We search 12 crystals that contain hafnium for one whose mean nearest-neighbour distance equals 2.3178 Å within 0.0300 Å. Each candidate in turn gets a calculation with PBE in VASP 6.6.1.

The known mean atomic mass of all candidates appears in the following table.

| candidate | mean atomic mass (u) |
|---|---|
| HfTiSi2O8 (P1) | 34.21 |
| Zr2Hf3C5 (C2/m) | 77.80 |
| Hf2SnPb3O9 (P4/mmm) | 82.75 |
| KHf2AlS5O (Amm2) | 59.94 |
| CaMgHf2P4 (P4/mmm) | 68.16 |
| Hf4SN4O (Cm) | 81.80 |
| Hf3TiN4 (Pm-3m) | 79.92 |
| HfSnTeSe2S (P1) | 102.47 |
| ZrHfTi2Cr2N6 (C2) | 46.12 |
| HfSi2C3 (Imm2) | 45.12 |
| Li2HfF6 (P-31m) | 34.04 |
| Hf3CrN4 (Pm-3m) | 80.44 |

Earlier results for crystals that contain hafnium guide the search. In these crystals, the mean nearest-neighbour distance is mostly larger when the mean atomic mass is higher. Starting with ZrHfTi2Cr2N6, we find a mean nearest-neighbour distance of 2.1106 Å. The value falls short, so the search moves to a higher mean atomic mass. KHf2AlS5O, at 59.94 u, returns 2.3069 Å. The crystal thus fulfils the condition, and the search ends after two runs.